### A target band gap among crystals that contain aluminium

To find which of 14 crystals that contain aluminium reaches a band gap of 5.410 eV within 0.100 eV, the candidates are calculated one by one with LDA in SIESTA. The crystal structures had been relaxed beforehand with r2SCAN. For all candidates, the known mean atomic mass is given in the following table.

| candidate | structure | mean atomic mass (u) |
|---|---|---|
| YSc2AlInN5 | Imm2 | 39.07 |
| Al2GaN3 | P4/nmm | 27.62 |
| TaNbAl2O8 | Cm | 37.98 |
| SrAl2PbO6 | P4/mmm | 44.48 |
| MgAl2O4 | spinel | 20.32 |
| Al2In6AsP7 | P3m1 | 64.66 |
| Y2Sc2AlInN6 | P2/m | 41.13 |
| Al2AgAu | P-1 | 89.70 |
| Al7NiPt2Ru4 | P4mm | 74.43 |
| Al3InO6 | Cm | 29.18 |
| AlRu | CsCl type | 64.03 |
| Hf2Al3C4 | P6_3/mmc | 54.00 |
| Ta6AlNi | Pm-3 | 146.42 |
| Al2CuAuTe4 | I-4 | 103.11 |

Among crystals that contain aluminium, a higher mean atomic mass has mostly gone with a smaller band gap in earlier results, and the choice of candidates follows this.

Starting with Al3InO6, the calculation gives 3.140 eV. To bring the value up, the next candidate is MgAl2O4, whose mean atomic mass is lower at 20.32 u. The result is 5.377 eV. With this result inside the tolerance, the search among crystals ends after two runs.